**Thickness of a film with (110) faces as a control parameter for the ionisation energy of InCuSe2 (I-42d)**

Calculations at the PBE level with GPAW 26.7.0 were used to find the thickness of a film with (110) faces for which the ionisation energy of InCuSe2 (I-42d) equals 4.920 eV to within 0.010 eV. Prior to these calculations, all structures were relaxed at the PBEsol level. The available settings are restricted to 4.1, 6.1, 8.2 and 10.2 Å.

At 8.2 Å, a value of 4.795 eV was obtained.
The first result is below the target, so a second point at 4.1 Å was calculated to find the direction of change. A value of 5.064 eV was obtained.
Since the target is bracketed by the runs at 4.1 Å and 8.2 Å, a run at 6.1 Å, between the two, was performed, yielding 4.913 eV.
Agreement within the tolerance was thereby reached after three runs, and the search was ended.